**Search over strain along [0001] under uniaxial stress for a target minimum direct gap of Ba3SrNb2O9 (P-3m1)**

The question addressed is at which strain along [0001] under uniaxial stress the minimum direct gap of Ba3SrNb2O9 (P-3m1) reaches 3.098 eV, within 0.004 eV. This is answered by PBEsol calculations in Quantum ESPRESSO. Calculations can be carried out only at the following settings: -2, -1, 0, +1 and +2 %.

A first run was made at 0 %, giving 3.070 eV.
The result is too low. Since one run does not show which way to go, a second run was made at +1 %, giving 3.090 eV.
Since the last step moved in the right direction but fell short, a run further on, at +2 %, was made and gave 3.099 eV.
The value is accepted, since it falls within the tolerance of the target. The search ends after three runs.